Among 14 films with (11-20) faces, one with an ionisation energy of 7.191 eV is sought, within 0.100 eV. The ionisation energy comes from r2SCAN runs in the unnamed plane-wave code, one candidate after the other. Structures had been relaxed with PBE before these calculations.

The table lists the band gap of each candidate, taken from earlier calculations.

\begin{tabular}{lrrr}
\hline
candidate & crystal structure & film & band gap (eV) \\
\hline
Sn4PbTe2S3(11-20) & R3m & 6.5 Å & 0.594 \\
In2AsP(11-20) & R3m & 4.3 Å & 2.000 \\
Ge2Sn(11-20) & P-3m1 & 4.3 Å, H-capped & 1.758 \\
Ga2InSbAs2(11-20) & P3m1 & 6.4 Å & 0.614 \\
MgTiO3(11-20) & R-3 & 7.6 Å & 3.152 \\
CaTiTeO2(11-20) & P3m1 & 7.3 Å & 1.027 \\
KSbO3(11-20) & R-3 & 8.2 Å & 2.703 \\
NaLaSeO(11-20) & R3m & 16.0 Å & 2.122 \\
Zn3CdS4(11-20) & P3m1 & 9.8 Å & 2.623 \\
Al2Ga2SbAs3(11-20) & R3m & 8.3 Å & 1.250 \\
GeSn(11-20) & R-3m & 8.8 Å, H-capped & 0.462 \\
Al2Ga2InSb5(11-20) & R3m & 4.5 Å & 1.402 \\
BaCaGa4P4(11-20) & P-3m1 & 7.9 Å & 0.299 \\
GaIn3As4(11-20) & R3m & 10.8 Å & 0.928 \\
\hline
\end{tabular}

For films with (11-20) faces, earlier results link a larger band gap to a higher ionisation energy in most cases, which helps pick the next candidate.

BaCaGa4P4(11-20) comes first. Its ionisation energy is 3.383 eV.

The last result is too low. A larger band gap points to MgTiO3(11-20) (3.152 eV), which gives 7.138 eV.

A match. Search finished after two runs.